# Looking through crystals of space group Cm for a target value of band gap

Using GPAW 26.7.0 with PBE, candidates among 12 crystals of space group Cm are calculated one by one until one has a band gap of 1.555 eV, within 0.100 eV. All calculations start from structures relaxed with PBEsol.

Candidates with their known mean atomic mass:

| candidate | mean atomic mass (u) |
|---|---|
| K3Na3Cu6As4 | 54.2 |
| Ge2Sb2Te5 | 114.1 |
| Al3Ga2As3P2 | 50.7 |
| MnZnS2 | 46.1 |
| Zn4Se3S | 66.3 |
| Al2GaAu3Se6 | 99.0 |
| PtSn3Se7S | 94.7 |
| In2Sb2Te3S3 | 95.2 |
| ZrSiN2O | 32.7 |
| Si2SnPbC2 | 67.7 |
| ZrHfTi2O8 | 41.1 |
| Ta3VSe10 | 98.8 |

Among crystals of space group Cm, a higher mean atomic mass mostly goes with a smaller band gap, according to earlier results. The choice follows this. First candidate: In2Sb2Te3S3, with a band gap of 0.513 eV. The result lies below the target. The next candidate therefore has a lower mean atomic mass: Si2SnPbC2, at 67.7 u, which gives 0.000 eV. The result for Si2SnPbC2 moved away from the target, against the rule of thumb. So the mean atomic mass is not all that counts. To bring the value up, ZrHfTi2O8 is chosen (mean atomic mass 41.1 u, lower). Result: 2.764 eV. By a straight-line estimate the target lies at a mean atomic mass of about 52.7 u. Next is K3Na3Cu6As4 (54.2 u), the closest left: 0.756 eV. On a linear estimate, the required mean atomic mass is about 49.0 u. The nearest remaining crystal, Al3Ga2As3P2 with 50.7 u, gives 1.460 eV. It meets the target of 1.555 eV. This is the crystal sought.